## Lattice parameter a of TlPbI2Br (Pmmm) as a function of pressure

Which pressure gives TlPbI2Br (Pmmm) a lattice parameter a of 4.27 Å, within 0.02 Å? Runs with PBEsol in VASP settle it. Runs are possible only at the following settings: 0, 0.5, 1, 1.5 and 2 GPa.

A run at 0 GPa yields 4.30 Å. 1 GPa comes next, because pressure usually shortens the lattice parameters and the value so far is too high. It gives 4.16 Å. The target lies between the results at 0 GPa and 1 GPa. The next run, at 0.5 GPa between them, gives 4.22 Å. The search ends without a match. The target of 4.27 Å falls between the results for 0 GPa and 0.5 GPa, which are adjacent settings, and both miss the tolerance. 0 GPa comes closest at 4.30 Å. Linear interpolation puts the target near 0.19 GPa.